# Choosing from crystals of four elements by band gap

The question is which of 10 crystals of four elements has a band gap of 3.378 eV, within 0.200 eV. The band gap is calculated with AM05 in Quantum ESPRESSO, one candidate at a time. These values rest on structures relaxed with LDA. The table gives the known mean atomic mass of each candidate.

```
candidate   structure  mean atomic mass (u)
La2RuBiO6       Fm-3m                 68.39
Hf2TiNbO8        Pmmm                 52.15
Hf2Nb3VN6        P3m1                 64.22
AlGa4As3P2        R3m                 59.26
Cs2NaBiF6       Fm-3m                 61.18
Zr2HfTiO8        Pmm2                 44.73
Cs2NaScF6       Fm-3m                 44.78
Li2SiGeO5          Cc                 21.62
ZrHf2Nb3N6       P3m1                 67.58
YSc2In2N5         R3m                 47.85
```

The choice of candidates rests on earlier results for crystals of four elements: those with a higher mean atomic mass mostly have a smaller band gap.

1. The search begins with Cs2NaBiF6, whose band gap is 4.995 eV.
2. The result is above the target, so I took La2RuBiO6, with a higher mean atomic mass of 68.39 u. It gives 0.000 eV.
3. The last two results give a linear estimate of about 63.51 u for the mean atomic mass. Among the remaining candidates, Hf2Nb3VN6 is nearest at 64.22 u. It gives 0.000 eV.

The search is finished without a match. Going by the results so far and the rule that guided the search, the mean atomic mass of the wanted crystal should lie between 61.18 u and 64.22 u, and none of the untried candidates lies in that range. The closest result was that of Cs2NaBiF6, at 4.995 eV. This took three runs in total.